**Selection of a crystal with a given electron affinity from films that contain selenium**

The question is which of 14 films that contain selenium has an electron affinity equal to 4.03 eV to within 0.03 eV. Candidates are calculated one after another with PBE, using GPAW. For each candidate, the band gap from earlier calculations is as follows.

```
candidate          crystal structure                    film  band gap (eV)
Cd3TeSeS(11-20)                 P3m1                   6.6 Å           1.48
GaCuSe2(110)                   I-42d                  10.0 Å           0.91
Zn4SeS3(010)                      Cm                   7.8 Å           2.26
Zn6Se5S(010)                      Cm                  12.1 Å           1.74
ZnHgTeSe(11-20)                  R3m                   8.8 Å           1.08
Cs2Se3(100)                   Cmc2_1                   4.1 Å           1.42
GePbSe2(110)                  P4/mmm                   9.0 Å           0.51
ZnCd2SeS2(11-20)                P3m1                   8.3 Å           1.66
Hg3TeSe2(110)                      –  7 Å, Se at the surface           0.53
In2SeS(100)                   Pmn2_1                   4.1 Å           1.13
Zn2Hg2SeS3(11-20)               P3m1                  10.2 Å           1.19
GaTlTeSe(100)                 P4/mbm                   4.2 Å           0.97
Zn2Hg3Te4Se(010)                  Cm                   4.5 Å           1.57
ZnCd2Se3(100)                  I-4m2                   8.5 Å           1.41
```

In earlier results for films that contain selenium, crystals with a larger band gap mostly had a smaller electron affinity, and this is used to direct the search.

Run 1, ZnCd2Se3(100): 4.26 eV. Since the value exceeds the target, the search moves to a larger band gap. ZnCd2SeS2(11-20), at 1.66 eV, gives 4.22 eV. Above target. Selecting a larger band gap: Zn6Se5S(010), band gap 1.74 eV, result 4.02 eV. This is the crystal that was looked for. No further candidates are examined.